This memo sets out a search among 11 crystals of space group I-4m2 that contain nitrogen for a mean nearest-neighbour distance of 1.901 Å within 0.010 Å, calculating one candidate at a time with PET-OMAD-S in UPET.

Known values of mean atomic mass for the candidates are as follows.

```
candidate     mean atomic mass (u)
Al2InP2N                      40.8
Al2BAsN2                      28.0
ScAl2Ga4AsN8                  35.3
Ga3SbN2                       59.8
B3AsN2                        22.6
Ti4CN                         36.2
Hf2Ti2CN                      79.8
ScAl2Ga4SbN8                  38.2
Mg4AsNCl2                     32.1
AlIn6N7                       58.1
HfMoN                         96.1
```

In crystals of space group I-4m2 that contain nitrogen, earlier calculations show the mean nearest-neighbour distance tending to be larger when the mean atomic mass is higher. Candidates are chosen with this in mind. First candidate: Hf2Ti2CN, giving a mean nearest-neighbour distance of 2.148 Å. The value exceeds the target. We therefore moved to Al2InP2N, whose mean atomic mass is lower at 40.8 u, and obtained 2.202 Å. Al2InP2N went the wrong way, against the expected trend. Evidently the mean atomic mass does not decide the matter alone. Since the value is too high, the search moves to a lower mean atomic mass and takes B3AsN2 (22.6 u), which yields 1.689 Å. The last two results, joined by a straight line, point to a mean atomic mass of about 30.1 u. Mg4AsNCl2, with 32.1 u, is the closest remaining candidate and gives 2.354 Å. The straight line through the two latest results meets the target at a mean atomic mass of about 25.6 u. Among the remaining crystals Al2BAsN2, with 28.0 u, is closest, and its result is 1.901 Å. This crystal meets the requirement, and no further candidates need checking.